The question: which of 12 crystals that contain selenium has a minimum direct gap of 2.37 eV, within 0.08 eV? We calculate the minimum direct gap with PBE+D3(BJ) in SIESTA 5.4.2, one candidate at a time. We start from known values. Earlier calculations give the following formation energies:

```
candidate  structure  formation energy (eV/atom)
GeSnSe3S          Cm                     −0.3165
Bi2TeSeS         R3m                     −0.4214
GaInSe2        P-6m2                     −0.5270
Al2SeS          P3m1                     −0.8182
Cd6Te4SeS       C222                     −0.3774
Mg3Ag2Se4      P-43m                     −0.7509
Sn3Se5S           R3                     −0.4282
Mg6Te4SeS       C222                     −0.9639
Al4TeSeS2       P3m1                     −0.6764
Ga2TeSe        P-3m1                     −0.4236
Ga4Te2SeS       P3m1                     −0.4635
Sb2Te2Se         R3m                     −0.1731
```

For crystals that contain selenium, earlier results suggest a simple rule: a higher formation energy mostly means a smaller minimum direct gap. We follow it here. Starting with Sb2Te2Se, we get 0.21 eV. Too low, so we move to a lower formation energy and try Al2SeS (−0.8182 eV/atom), which gives 2.41 eV. That is within the tolerance, so the search is over.